The aim is to identify which of 16 crystals of space group Pnma has a formation energy of -1.227 eV/atom, to within 0.100 eV/atom. The formation energy is calculated with PBE in Quantum ESPRESSO 7.5, one candidate at a time.

The following table lists the known mean atomic mass of each candidate.

```
candidate  mean atomic mass (u)
MnCoP                        48
ScAlO3                       24
MgCO3                        17
TiO2                         27
MgTiN2                       25
NbMnP                        60
ScNiP                        45
LiTaGeO5                     43
VO2                          28
PtSi                        112
SrCaSi                       52
ScNiSi                       44
Sr2WO5                       55
TiPtSi                       90
PbCO3                        53
TaTlS3                       96
```

The choice of candidates draws on earlier results for crystals of space group Pnma, which indicate that a higher mean atomic mass mostly goes together with a higher formation energy. The calculation for TiPtSi, taken first, gives -1.011 eV/atom. The result is above the target, which points to a crystal with a lower mean atomic mass. For NbMnP, with a mean atomic mass of 60 u, the value obtained is -0.858 eV/atom. This departs from the rule of thumb: the result for NbMnP lies further from the target, so factors other than the mean atomic mass must also play a part. Since the result exceeds the target, the next candidate is chosen with a lower mean atomic mass. This is MnCoP, with a mean atomic mass of 48 u, and its calculation yields -0.640 eV/atom. The value obtained for MnCoP moved in the wrong direction, indicating that the mean atomic mass is not all that governs the result. To lower the result, a candidate with a lower mean atomic mass is selected, namely VO2 (28 u). It yields -2.388 eV/atom. Drawing a straight line through the two most recent results, the target corresponds to a mean atomic mass of roughly 41 u. Among the candidates left, LiTaGeO5, with 43 u, lies closest, and its calculation gives -2.314 eV/atom. The result is below the target, which points to a crystal with a higher mean atomic mass. For ScNiP, with a mean atomic mass of 45 u, the value obtained is -1.214 eV/atom. This crystal is therefore the one that was sought, and the search ends after six runs.